Biaxial strain in the (100) plane as a control of the density in MgZnO2 (Cm)

For MgZnO2 (Cm), we seek the biaxial strain in the (100) plane giving a density of 4.227 g/cm³, with a tolerance of 0.005 g/cm³, from PET-MAD-S 1.6 calculations carried out in UPET 0.3.1. Calculations are available only at -1, 0, +1 and +2 %.

At 0 %, the first calculation yields 4.280 g/cm³. It is known that stretching a crystal usually lowers its density. As the result was too high, the search moved to +1 % and obtained 4.247 g/cm³. From the last two runs, a linear estimate puts the target at about +1.6 %. The closest available setting is +2 %, which gives 4.224 g/cm³. This value falls within the tolerance, and no further runs are needed.